This search seeks the share of S replaced by Se for which the mean nearest-neighbour distance of WMoTeS3 (single layer) equals 2.49 Å within 0.01 Å. All runs are Stillinger-Weber calculations in LAMMPS. Only the settings 0, 33.3, 66.7 and 100 % are available for calculation.

Run 1 is at 0 % and gives 2.44 Å.
A value that is too low at the end of the range leaves only one direction open. This was the case for the first run. The next run used 33.3 %. The calculation gave 2.47 Å.
The last two runs, joined by a straight line, point to about 55 %. The closest available setting, 66.7 %, gives 2.49 Å.
This is within the tolerance. The search is complete.

The following table gives every run described above, in the order of execution.

```
share replaced (%)  mean nearest-neighbour distance (Å)
0                                                  2.44
33.3                                               2.47
66.7                                               2.49
```